# Screening of crystals that contain rhenium for elastic constant C13

The aim is to find, among 12 crystals that contain rhenium, one with an elastic constant C13 of 161.4 GPa to within 8.0 GPa. Candidates are calculated one after another using MACE-MPA-0 in MACE 0.3.16. The following table lists the mean nearest-neighbour distance of each candidate, known from earlier calculations.

```
candidate,mean nearest-neighbour distance (Å)
NbRe2 (CdI2 type),2.73
ReW3 (P4_2/mmc),2.59
La2ReO5 (P4/n),2.12
Re2MoO9 (P4/mmm),1.90
Re2WMoO12 (P4mm),1.86
Mn3Zn4Re (P4/mmm),2.61
ReWS6 (P4/m),2.28
CsGaRe2O6 (P4/mmm),2.02
Re3P (I-42m),2.40
Cr3ReSi4 (R3),2.37
FeRe2SnC (P4/mmm),2.15
Ni4Re (I4/m),2.51
```

Among crystals that contain rhenium, a larger mean nearest-neighbour distance has mostly gone with a higher elastic constant C13 in earlier results. The choice of candidate follows this.

As a starting point, Re3P is calculated, giving an elastic constant C13 of 289.4 GPa. This is too high, so a crystal with a smaller mean nearest-neighbour distance comes next: Re2MoO9, whose mean nearest-neighbour distance is 1.90 Å. It gives 34.5 GPa. Joining the last two results by a straight line gives a mean nearest-neighbour distance of roughly 2.15 Å for the target. With a mean nearest-neighbour distance of 2.15 Å, FeRe2SnC is the closest of those left, and its result is 243.7 GPa. A linear estimate puts the target at a mean nearest-neighbour distance of about 2.05 Å. Of the remaining crystals, CsGaRe2O6 is nearest, at 2.02 Å, and it yields 81.8 GPa. The last two results, on a straight line, point to a mean nearest-neighbour distance near 2.08 Å. Among the candidates not yet calculated, La2ReO5 (2.12 Å) lies nearest and gives 94.7 GPa. The search ended without a match. Based on the results gathered and the rule that guided the search, the wanted crystal was expected to have a mean nearest-neighbour distance between 2.12 Å and 2.15 Å, yet none of the untried candidates fell within that range. The closest result was that of La2ReO5, at 94.7 GPa.